**Picking one of the crystals that contain magnesium by its minimum direct gap**

The target was a minimum direct gap of 2.8 eV, within 0.1 eV, and the candidates were 15 crystals that contain magnesium. I calculated them one at a time with LDA in VASP. I started from the mean nearest-neighbour distance values that earlier calculations had produced for the candidates:

```
candidate             mean nearest-neighbour distance (Å)
LaMg2TaO6 (C2/m)                                   1.9936
MgAl2O4 (spinel)                                   1.9106
Mg4HgO5 (Immm)                                     2.0716
Mg2Zn3Te4Se (Imm2)                                 2.6016
Mg6TeSe5 (R3)                                      2.5630
MgZrTlIr (F-43m)                                   2.8389
MgZn2Se3 (Imm2)                                    2.4360
Mg3ZnO4 (Pm-3m)                                    2.0899
Mg5Te4S (R3m)                                      2.6546
Mg2HfGeO6 (R3)                                     1.9411
Mg2HgSeS2 (Cm)                                     2.4565
LiMgN (half-Heusler)                               2.1258
MgZn2S3 (P3m1)                                     2.3146
MgSe (zinc blende)                                 2.5463
Mg5SeS4 (I4/mmm)                                   2.5534
```

Earlier results for crystals that contain magnesium showed that those with a larger mean nearest-neighbour distance mostly had a smaller minimum direct gap, so I used that to guide the choice.

First I calculated Mg6TeSe5. Its minimum direct gap was 2.3 eV. Since the value was too low, I went for MgZn2Se3, with a smaller mean nearest-neighbour distance of 2.4360 Å. It came out at 1.6 eV. The step to MgZn2Se3 led away from the target, against expectation, so the mean nearest-neighbour distance did not tell the whole story. The search continued. Since the value was too low, I went for Mg3ZnO4, with a smaller mean nearest-neighbour distance of 2.0899 Å. It came out at 3.7 eV. The last two points, on a straight line, pointed to a mean nearest-neighbour distance of about 2.2382 Å. Among the remaining crystals, MgZn2S3 with 2.3146 Å was closest. It gave 2.3 eV. Joining the last two results with a straight line gave about 2.2344 Å for the mean nearest-neighbour distance needed. I picked LiMgN (2.1258 Å), the nearest one left, and got 2.8 eV. The result was within the tolerance, so the search among the crystals ended here after five runs.